The strain along [010] under uniaxial stress is sought at which Al4BiSbP2 (Pmm2) has a transverse strain of −0.4 % (tolerance 0.1 %). Runs are done with MACE-MPA-0 in MACE 0.3.16. Runs can only be made at the following settings: -2.4, -1.2, +1.2 and +2.4 %.

A first run at +2.4 % gives a value of −0.8 %. Status: the value is too low. It is known that a crystal that is stretched in one direction usually shrinks across it. Setting +1.2 % lies on the side this indicates, and its result is −0.4 %. This is within tolerance of the target, and the search ends.